Target: a lattice parameter a of 4.5251 Å ± 0.0200 Å for SiGeSn2 (P3m1). The setting varied is share of Si replaced by Pb, and each run is a PET-OMAD-S calculation in UPET. The available settings are limited to 0, 25, 50, 75 and 100 %.

Starting at 75 %, the value obtained is 4.4585 Å. Being too low, the first result leaves the direction open. A second run at 50 % returns 4.3950 Å. As the step went in the wrong direction, 100 % is tried instead, with a result of 4.5266 Å. The value is accepted, being within the tolerance, and the search ends.